We want the share of Ti replaced by V at which the volume per atom of TiN (rock salt) reaches 9.43 Å³, within 0.04 Å³. r2SCAN calculations in VASP 6.6.1 answer this. The runs exist for 0, 25, 50, 75 and 100 %, and for no other settings.

The search starts at 100 %, with a result of 8.66 Å³. With the first run placed at the extreme end of the range and its result too low, the search could only move in one direction. 50 % was therefore tried next, giving 9.09 Å³. We draw a straight line through the last two results. It hits the target near 10 %. We run at 0 %, the closest setting, and get 9.53 Å³. The results at 0 % and 50 % bracket the target. The next run, at 25 %, lies between them and yields 9.43 Å³. The result is within the tolerance, so no further run is needed.